Selecting crystals of space group Cm that contain oxygen by their volume per atom

We looked for a volume per atom of 11.74 Å³, within 0.20 Å³, among 12 crystals of space group Cm that contain oxygen. One candidate at a time was calculated with PET-OMAD-S+D3(BJ) in UPET 0.3.1. Each candidate is listed below with its known mean atomic mass.

| candidate | mean atomic mass (u) |
|---|---|
| La2TaSbO8 | 59.0 |
| Al3GaO6 | 24.7 |
| AlGa3O6 | 33.2 |
| Li4VInO6 | 24.1 |
| MgZn7O8 | 38.1 |
| Cs4LiV2AgO8 | 54.8 |
| MgCd4O5 | 55.4 |
| TaNb2VO10 | 41.3 |
| AlGaO3 | 28.9 |
| Na4VInO6 | 29.5 |
| Mg2Al3InO8 | 26.6 |
| SiGeN2O | 28.9 |

Earlier results for crystals of space group Cm that contain oxygen show that those with a higher mean atomic mass mostly have a larger volume per atom. This trend guides the choice of candidates.

The first calculation, for Al3GaO6, gave 9.51 Å³. The value was too low. The next candidate, MgZn7O8, has a higher mean atomic mass of 38.1 u, and it gave 11.61 Å³. It is therefore the crystal that was looked for. The search required two runs.